Finding the biaxial strain in the (100) plane that gives Sc4AlGaN6 (P4/nmm) a target mean nearest-neighbour distance

The aim of this search is to find the biaxial strain in the (100) plane at which the mean nearest-neighbour distance of Sc4AlGaN6 (P4/nmm) reaches 2.1243 Å, within 0.0030 Å. Each run is a PET-OMAD-S calculation in UPET. Calculations are possible at -1.5, -0.75, 0, +0.75 and +1.5 %. Settings in between these values are not covered.

The search starts at +1.5 %, where the result is 2.1488 Å. So far the value is too high. It is known that stretching a crystal usually moves its atoms apart, and this points to 0 % as the next setting. The run there returns 2.1230 Å. The search is complete after two runs, because this value is within the tolerance.